Calculations with PBE+D3(BJ) in GPAW 26.7.0 were used to establish the strain along [1-100] under uniaxial stress at which HfTe2 (CdI2 type) attained a volume per atom of 27.9 Å³, with a tolerance of 0.1 Å³. The grid of settings comprised -4.5, -3, -1.5 and 0 % only.

The search began at 0 %, where the value was 28.4 Å³.

The value obtained so far was too high. Since stretching a crystal usually gives it more volume, the next run used -3 %, which gave 27.9 Å³.

With this result inside the tolerance, the search ended.